## Which of the crystals that contain titanium comes closest to the target bulk modulus

Our aim was to identify, among 11 crystals that contain titanium, a crystal with a bulk modulus of 284 GPa to within 6 GPa. Each candidate's bulk modulus was calculated in turn with PET-OMat-S in UPET 0.3.1. For each of the candidates, the mean nearest-neighbour distance is available from previous calculations, as shown below.

| candidate | mean nearest-neighbour distance (Å) |
|---|---|
| Ti6TaNbSi8 (Fmmm) | 2.60 |
| Ti2Nb3CrN6 (P3m1) | 2.14 |
| Ti3MoSi4 (Pmmm) | 2.57 |
| Ti4CN3 (I4/mmm) | 2.12 |
| Ti2Al5Ag (Amm2) | 2.77 |
| TiW3N2 (Imm2) | 2.12 |
| Ti6Co2NiW3 (Cmmm) | 2.65 |
| TiWTe8 (P422) | 2.85 |
| Ti3NbCu2 (P4/mmm) | 2.71 |
| Ti2Mo2Si3Ge (Pm) | 2.57 |
| Ti4PdPt3Si8 (Pm) | 2.48 |

The selection was guided by the trend seen earlier for crystals that contain titanium, in which a larger mean nearest-neighbour distance mostly comes with a lower bulk modulus.

The first candidate was Ti3MoSi4, whose bulk modulus came out as 143 GPa. As that fell short of the target, TiW3N2 followed, a crystal with a smaller mean nearest-neighbour distance (2.12 Å), and it gave 288 GPa. With this result the sought crystal had been found, and no further candidates were examined.